This study addressed the biaxial strain in the (001) plane required for a volume per atom of 21.830 Å³ in Ag2Se (antifluorite), within 0.010 Å³. The volume per atom was calculated with r2SCAN using the unnamed code. Only the settings -2.4, -1.2, 0, +1.2 and +2.4 % were available for the calculations.

A first calculation was performed at 0 % and yielded 21.771 Å³. The value obtained so far was too low. Since stretching a crystal usually gives it more volume, the search moved to +1.2 %, which gave 21.796 Å³. A linear estimate from the last two runs placed the target near +2.8 %. The run at +2.4 %, the closest available setting, yielded 21.855 Å³. Between +1.2 % and +2.4 %, two adjacent settings, the result crossed the target of 21.830 Å³ without either value falling within the tolerance. The nearest result, 21.855 Å³, was obtained with +2.4 %. By linear interpolation, the target corresponded to about +1.9 %.